A prescribed density for MnFeNi2 (Imm2) and the biaxial strain in the (100) plane required to reach it

The aim is to find the biaxial strain in the (100) plane that brings the density of MnFeNi2 (Imm2) to 8.81 g/cm³, within 0.01 g/cm³. This is done by a sequence of calculations with PBEsol in VASP 6.6.1. The settings open to calculation are restricted to -1, -0.5, 0, +0.5 and +1 %.

At −1 %, the first run yields 9.01 g/cm³.

The value obtained so far is too high. Since stretching a crystal usually lowers its density, the next run is made at 0 %, which gives 8.91 g/cm³.

A linear estimate from the last two runs places the target at about +1.00 %. The run is therefore made at +1 %, the nearest available setting, and yields 8.82 g/cm³.

With this result the target of 8.81 g/cm³ is reached within the tolerance, and the search is ended.